Which of 10 crystals that contain aluminium has an estimated Vickers hardness of 4.47 GPa, within 0.10 GPa? We compute the estimated Vickers hardness one candidate at a time with PBEsol in VASP 6.6.1. Each candidate's formation energy, from earlier calculations:

```
candidate,formation energy (eV/atom)
AlGa2As2N (P3m1),-0.2677
Al4InSb4P (I-4),-0.1713
Al3AsP2 (Imm2),-0.5245
AlGa2Sb3 (I-4m2),-0.1150
AlIn4P5 (R3m),-0.2602
AlAs (P4_2/mnm),-0.3651
GaAl3As4 (P-43m),-0.4011
AlIn4Sb5 (I-4m2),-0.0693
Al2GaBN4 (I-4),-1.0915
Al3GaSb2As2 (Amm2),-0.2233
```

The choice is guided by earlier results for crystals that contain aluminium: where the formation energy is higher, the estimated Vickers hardness is mostly lower. The first candidate is AlGa2As2N, with an estimated Vickers hardness of 5.90 GPa. Too high. Next is Al4InSb4P, with the higher formation energy of −0.1713 eV/atom, giving 4.46 GPa. That is within tolerance. This crystal is the one looked for, and the search ends.